Finding the biaxial strain in the (0001) plane at which NaTiBrN (R3m) reaches a target volume per atom

To find the biaxial strain in the (0001) plane at which the volume per atom of NaTiBrN (R3m) is 16.6 Å³, within 0.1 Å³, I ran a series of calculations with PBEsol in GPAW 26.7.0. I should add that I can only run the calculations at -1.5, 0, +1.5 and +3 % and at nothing in between.

To begin with I tried +1.5 %, which gave 16.2 Å³.
The value so far was too low, and since stretching a crystal usually gives it more volume, the next setting had to lie on the side that corrects this. I chose +3 %, which gave 16.6 Å³.
Since this lies within the tolerance, the search was complete after two runs.